Calculations with PBE in the unnamed code are used to find the share of Sc replaced by In at which the volume per atom of ScN (rock salt) equals 13.04 Å³ within 0.08 Å³. Runs are restricted to 0, 25, 50, 75 and 100 %, and the search is confined to these settings.

The search begins at 25 %, with a result of 11.90 Å³. Since the result is too low and a single run says nothing about direction, 50 % is tried next. The result is 12.31 Å³. Drawing a straight line through the last two results puts the target near 95 %. The run at 100 %, the nearest setting, gives 13.03 Å³. This is within the tolerance. The search is complete after three runs.